Calculations with PBEsol, run in Quantum ESPRESSO, are used to find the thickness of a film with (0001) faces that gives Ni (hcp) a mean nearest-neighbour distance of 2.433 Å within 0.002 Å. The runs are restricted to the settings 4, 10, 16.1 and 22.1 Å. Intermediate values cannot be computed.

The initial run at 4 Å gives a value of 2.407 Å. Since the first run was made at an extreme setting and returned a value that was too low, the search can continue in one direction only. The next run used 16.1 Å and gave 2.439 Å. The target is bracketed by 4 Å and 16.1 Å. A run at 10 Å, which lies between them, gives 2.433 Å. The target is 2.433 Å, and this result falls within the tolerance. The search ends after three runs.